Finding a target mean nearest-neighbour distance for InAlSb2 (P-4m2) by varying the biaxial strain in the (001) plane

Using LDA in SIESTA, we calculate the mean nearest-neighbour distance of InAlSb2 (P-4m2) at several settings of the biaxial strain in the (001) plane, looking for the one that gives 2.6866 Å within 0.0010 Å. Runs are available at -2.25, -1.5, -0.75 and 0 % and at no other settings.

Our starting point is 0 %, which gives 2.6997 Å. A value that is too high can be corrected with some basic physics: stretching a crystal usually moves its atoms apart. So we move to -1.5 %. This gives 2.6864 Å. This result is close enough to the target, so the search stops after two runs. An interpolation between the runs puts the exact target of 2.6866 Å at about -1.477 %.